Finding a wanted volume per atom within crystals of space group Pm-3m that contain antimony

Which of 11 crystals of space group Pm-3m that contain antimony has a volume per atom of 19.19 Å³, within 0.60 Å³? To answer this, PBE calculations in the unnamed code were run for one candidate at a time. The table below gives the known mean atomic mass of every candidate.

```
candidate,mean atomic mass (u)
Sb,121.8
CaB3Sb3,62.5
Hf2Sb3,144.5
Be3SbN,32.6
SbSe4,87.5
In2Sb3,119.0
YSb3As4,94.2
Li3Ga2Sb3,65.7
Ru3Sb5,114.0
In4Sb,116.2
Sb8H,108.3
```

For crystals of space group Pm-3m that contain antimony, earlier results indicated that the volume per atom was mostly larger when the mean atomic mass was higher. Candidates were picked on that basis. The search began with In4Sb, which gave 34.77 Å³. Too high. A lower mean atomic mass was sought, and Be3SbN, at 32.6 u, gave 10.87 Å³. A straight line through the two latest results set the target near a mean atomic mass of 61.7 u, so CaB3Sb3, at 62.5 u, was calculated next. It gave 19.23 Å³. This was the crystal sought, and the search for 19.19 Å³ ended after three runs.